The task was to find, by calculation with PBE in VASP, the biaxial strain in the (010) plane at which GeSnO4 (Pmn2_1) has a band gap of 0.819 eV within 0.030 eV. I should say that runs are possible at -3, -2, -1 and 0 % and at nothing in between.

I started at -2 %, which gave 1.009 eV. This is above the target, but a single run doesn't show which way to move. A second run at -3 % gave 1.210 eV. A straight line through the last two runs reaches the target at about -1.1 %. The nearest setting available is -1 %, which gave 0.821 eV. That meets the target within the tolerance, so there was no need to go further. In all, the search used three runs.